## Selecting from sheets that contain sulfur by minimum direct gap

Search over 9 sheets that contain sulfur for a minimum direct gap of 1.154 eV, within 0.020 eV. One PBEsol calculation per candidate, run in GPAW 26.7.0.

Each candidate's mean nearest-neighbour distance is already known from earlier calculations, as listed below.

| candidate | mean nearest-neighbour distance (Å) |
|---|---|
| PdPtSe2S2 | 2.28 |
| ZrS3 | 2.34 |
| WMoTe3S | 2.55 |
| CaAl2S4 | 2.30 |
| InBi2SbS6 | 2.66 |
| InBiTe2S | 2.85 |
| ScInSb2S6 | 2.56 |
| Sb2As2Te5S | 2.80 |
| Bi2Sb2Te5S | 2.96 |

Among sheets that contain sulfur, a larger mean nearest-neighbour distance has mostly gone with a smaller minimum direct gap in earlier results. The search uses this to pick candidates.

First candidate: WMoTe3S, minimum direct gap 1.314 eV. Too high, so a crystal with a larger mean nearest-neighbour distance is next: InBi2SbS6 (mean nearest-neighbour distance 2.66 Å). It gives 1.290 eV. Above target. Next is Sb2As2Te5S, with a larger mean nearest-neighbour distance of 2.80 Å: 0.514 eV. The search ended without a match. Based on the results so far and the search rule, the wanted crystal should have a mean nearest-neighbour distance between 2.66 Å and 2.80 Å, but none of the untried candidates falls in that range. The closest result was that of InBi2SbS6, at 1.290 eV.